# Searching films that contain carbon for a target ionisation energy

Among 9 films that contain carbon, the crystal with an ionisation energy of 5.6 eV, within 0.1 eV, was searched for by calculating candidates individually with PBEsol in VASP.

The mean nearest-neighbour distance of each candidate, as obtained in earlier calculations, appears in the table below.

```
candidate       crystal structure    film  mean nearest-neighbour distance (Å)
ScAlTeC(11-20)                R3m  11.4 Å                                2.125
Mg3NiC4(010)                 Immm   4.3 Å                                1.699
LaCN2Cl(010)               P2_1/m   8.0 Å                                1.784
SnGeSiC(11-20)                R3m   7.4 Å                                2.048
HfSi2C3(110)               Cmc2_1   9.9 Å                                1.894
LaLuCO(11-20)                 R3m   5.3 Å                                2.238
In2CS(11-20)                  R3m   3.8 Å                                2.207
SiC3(11-20)                   R3m   4.2 Å                                1.554
Li2CO3(001)                  C2/c   8.4 Å                                1.487
```

Among films that contain carbon, earlier results show that a larger mean nearest-neighbour distance generally goes with a lower ionisation energy. This trend guided the choice of candidates.

We began with In2CS(11-20), for which the ionisation energy was calculated to be 5.2 eV. To raise the value, a candidate with a smaller mean nearest-neighbour distance was selected. ScAlTeC(11-20), with 2.125 Å, gave 4.4 eV. Against expectation, ScAlTeC(11-20) took the value further from the target. The mean nearest-neighbour distance therefore does not determine the outcome on its own, and the search proceeded. Since the value was too low, LaCN2Cl(010) was calculated next, its mean nearest-neighbour distance of 1.784 Å being smaller. The result was 5.6 eV. As the value lies within the tolerance, this is the crystal sought, found after three runs.